The aim of this part was to find the pressure at which the lattice parameter b of HfTiMo2 (P2/m) reached 4.306 Å, within 0.002 Å. To answer this, calculations were run with PBEsol in GPAW 26.7.0. Calculations could be done only for the settings 0, 1.5, 3, 4.5 and 6 GPa, and no values between or beyond these were available.

The first setting tried was 1.5 GPa, and the result was 4.333 Å.

At this point the value was too high. From physics, pressure usually shortens the lattice parameters. Following this, 3 GPa was run next and gave 4.323 Å.

A linear estimate based on the last two runs gave about 5.6 GPa. The run at the nearest available setting, 6 GPa, gave 4.306 Å.

As this was close enough to 4.306 Å, the search was finished.